Task: find the biaxial strain in the (11-20) plane at which the strain normal to the plane of TaNb4N5 (P-6m2) reaches −0.68 %, within 0.10 %. Each trial is an r2SCAN calculation in VASP. For this exercise, the available settings are limited to -2.4, -1.2, +1.2 and +2.4 %.

Starting at +2.4 %, the result is −1.17 %.

So far the result is too low, and it is known that a crystal that is stretched in a plane usually gets thinner across it. The search therefore continues with +1.2 % and obtains −0.64 %. With this, the result is within the tolerance and we stop after two runs.